Exercise: find the thickness of a film with (0001) faces for which the band gap of MgSnO3 (R-3) equals 4.688 eV to within 0.010 eV. We use HSE06@PBE, as implemented in GPAW. Before these calculations, all structures had been relaxed with PBEsol. The calculations are limited to the settings 4.7, 9.4, 14.1 and 18.8 Å.

We begin at 4.7 Å. The result is 4.733 eV. The first setting lies at the end of the range. Its value is too high. So the search continues on the one side that is left, with 14.1 Å. This gives 4.590 eV. The target lies between the results at 4.7 Å and 14.1 Å. So we try 9.4 Å, which lies between them. It gives 4.685 eV. The tolerance is met. The search took three runs.